We ask at which biaxial strain in the (001) plane the band gap of ScAl2GaN4 (P-42m) reaches 2.81 eV, within 0.01 eV, and answer with PBEsol calculations in Quantum ESPRESSO. Runs are available at 0, +1.2, +2.4 and +3.6 % and at no other setting.

At 0 %, the first calculation yields 2.96 eV. With the first run at an end setting already too high, the search continues in the one direction left open. It tries +1.2 % and obtains 2.90 eV. The change points the right way but falls short. We go on to +2.4 % and obtain 2.81 eV. That meets the target of 2.81 eV within the tolerance, and the search stops after three runs.